Finding the biaxial strain in the (111) plane that gives TiC (rock salt) a chosen maximum zone-centre phonon frequency without LO shift

At what biaxial strain in the (111) plane does the maximum zone-centre phonon frequency without LO shift of TiC (rock salt) reach 523 cm⁻¹, within 1 cm⁻¹? Calculations with PBEsol in VASP 6.6.1 answer this. The choice of setting is limited to 0, +1, +2 and +3 %.

A first calculation at +3 % gives 511 cm⁻¹.
The value from the first run is too low. That run used an extreme setting, so every remaining setting lies on one side. We try +1 % next and get 532 cm⁻¹.
Assuming a straight line through the last two runs, the target falls at about +1.9 %. The nearest setting, +2 %, gives 523 cm⁻¹.
This is within the tolerance. The search ends.